This entry searches 11 crystals of space group R-3 for one with a volume per atom of 20.2 Å³, allowing 0.3 Å³. I calculate candidates in turn with PW91, using VASP. For all candidates the mean atomic mass is known in advance:

```
candidate  mean atomic mass (u)
ZnWF6                     45.40
Si                        28.09
MnWF6                     44.10
SrSnB2O6                  32.39
CoCu5Sn6                  90.74
Cu5AgSn6                  94.82
FeCu5Sn6                  90.49
MgSnO3                    38.20
CaPtF6                    43.64
CaSnB2O6                  27.64
C                         12.01
```

For crystals of space group R-3, earlier results suggest that a higher mean atomic mass mostly goes with a larger volume per atom, and the choice of candidates follows this.

I start with C, which gives 5.7 Å³. That is too low, so the next candidate should have a higher mean atomic mass: Cu5AgSn6, with 94.82 u. It gives 20.2 Å³. The search is complete after two runs, since this crystal is the one that was looked for.